Searching among crystals with the wurtzite structure for a target volume per atom

Among 9 crystals with the wurtzite structure, we look for a volume per atom of 30.16 Å³, within 0.70 Å³. The volume per atom of each candidate is calculated in turn, with TASK in GPAW.

For every candidate we already know the mean atomic mass, as the following table shows.

| candidate | mean atomic mass (u) |
|---|---|
| AlN | 20.5 |
| ZnO | 40.7 |
| GaN | 41.9 |
| SiC | 20.0 |
| InAs | 94.9 |
| CdS | 72.2 |
| GaAs | 72.3 |
| GaP | 50.3 |
| ZnS | 48.7 |

Among crystals with the wurtzite structure, a higher mean atomic mass has mostly gone with a larger volume per atom in earlier results. This tells us where to look first.

1. The first candidate is SiC, and its volume per atom comes out as 10.73 Å³.
2. We fell short, so next comes CdS, whose mean atomic mass of 72.2 u is higher. Its result is 27.70 Å³.
3. The linear estimate gives a mean atomic mass of about 79.8 u. The nearest candidate left is GaAs, whose mean atomic mass is 72.3 u, and its result is 23.97 Å³.
4. With GaAs, the result moved away from the target although the mean atomic mass pointed the other way. We take this into account and go on. Since we are below the target, we move to a higher mean atomic mass. The candidate is InAs (94.9 u), and it gives 30.26 Å³.

This result agrees with 30.16 Å³ within the tolerance, and the search ends with this crystal after four runs.